Finding the pressure that gives Zn6AgAu (R-3m) a chosen density

Using PET-OMat-S in UPET 0.3.1, we vary the pressure for Zn6AgAu (R-3m) until its density comes to 9.996 g/cm³, within 0.040 g/cm³. We can run the calculations at 0, 2.5, 5 and 7.5 GPa, and at no other settings.

We start at 0 GPa and obtain 9.269 g/cm³. So far the result is too low, and pressure raises the density. That points to 2.5 GPa as the next setting. It gives 9.531 g/cm³.

From the last two runs, a linear estimate places the target at about 6.9 GPa. At 7.5 GPa, the nearest available setting, we obtain 9.975 g/cm³. This result is close enough to 9.996 g/cm³, so we stop here.